Question: what share of Al replaced by In gives AlFeCo2 (Heusler) a lattice parameter a of 4.089 Å, within 0.009 Å? Runs at several settings with PBEsol in VASP answer it. Possible runs are restricted to the settings 0, 33.3, 66.7 and 100 %.

Run 1 is at 33.3 %. It gives 4.030 Å. The value is below the target. With a single point the direction is not yet known, so we try 100 % next and get 4.160 Å.

Drawing a straight line through the last two points puts the target near 64 %. We run at 66.7 %, the closest setting, and get 4.090 Å. With this, the target 4.089 Å is met within the tolerance. The search is complete.